Searching crystals of two elements for a crystal with the longitudinal speed of sound I need

Among 9 crystals of two elements, I looked for one with a longitudinal speed of sound of 2.2 km/s (within 0.1 km/s), calculating the candidates one after another with PET-MAD-S 1.6 in UPET.

The candidates and their volumes per atom, as obtained in earlier calculations, are as follows:

```json
[
  {"candidate": "PtPb4 (Ccce)", "volume per atom (Å³)": 28.2},
  {"candidate": "NbMo (Imma)", "volume per atom (Å³)": 16.9},
  {"candidate": "GaP (rock salt)", "volume per atom (Å³)": 16.7},
  {"candidate": "ZrAg (P4/nmm)", "volume per atom (Å³)": 20.1},
  {"candidate": "V4N5 (I4/m)", "volume per atom (Å³)": 9.0},
  {"candidate": "ReW3 (P2/m)", "volume per atom (Å³)": 15.6},
  {"candidate": "InAg5 (R32)", "volume per atom (Å³)": 18.1},
  {"candidate": "Ca3Al (Fm-3m)", "volume per atom (Å³)": 31.1},
  {"candidate": "SrPt2 (cubic Laves)", "volume per atom (Å³)": 20.0}
]
```

In earlier results for crystals of two elements, those with a larger volume per atom have mostly had a lower longitudinal speed of sound, and this guides the choice here.

NbMo was calculated first and gives a longitudinal speed of sound of 5.0 km/s.

As the result lies above the target, the search continues with PtPb4, where the volume per atom is larger at 28.2 Å³, and obtains 2.2 km/s.

That matches the target of 2.2 km/s, and the search ends after two runs.